The question is which of 11 point defects in crystals that contain oxygen has a change in volume per atom of -2.614 %, within 0.100 %. The change in volume per atom is calculated with r2SCAN+D3(BJ) in the unnamed code, one candidate at a time.

Each candidate has a known distance to the site's neighbours from previous calculations. The table shows these values.

```
candidate	crystal structure	defect	mean distance to neighbours (Å)
Mg3Zn2O5	R-3m	Bi-doped, cell of 70 atoms	2.3088
HgO	Pnma	Ga-doped, cell of 32 atoms	1.8445
Ga3InCu4O8	P2/m	Hg-doped, cell of 32 atoms	2.1514
K3Ta2NbO9	P4/mmm	F-doped, cell of 60 atoms	2.1775
Bi2S2O	Cmme	Sb-doped, cell of 30 atoms	2.9714
V2O5	Pmmn	Ru-doped, cell of 28 atoms	1.8832
SrRu2O6	P-31m	Se-doped, cell of 27 atoms	2.3884
SrTiO3	I4/mcm	C-doped, cell of 40 atoms	2.0666
BaZn2O3	Immm	10% In	2.1499
ZrSO	P4/nmm	Lu-doped, cell of 24 atoms	2.2524
ScAlIn2O6	P-6m2	N-doped, cell of 30 atoms	1.9712
```

For point defects in crystals that contain oxygen, earlier data link distance to the site's neighbours and change in volume per atom. A larger distance to the site's neighbours mostly comes with a larger change in volume per atom. The search follows this link.

The first candidate is Sb-doped Bi2S2O. Its change in volume per atom comes out as 2.802 %.

The value exceeds the target. The search moves to a smaller distance to the site's neighbours. N-doped ScAlIn2O6 has 1.9712 Å and gives 0.563 %.

The value is too high. The next crystal, Ga-doped HgO, has a smaller distance to the site's neighbours of 1.8445 Å. The result is -2.632 %.

The search is complete after three runs. This crystal meets the target.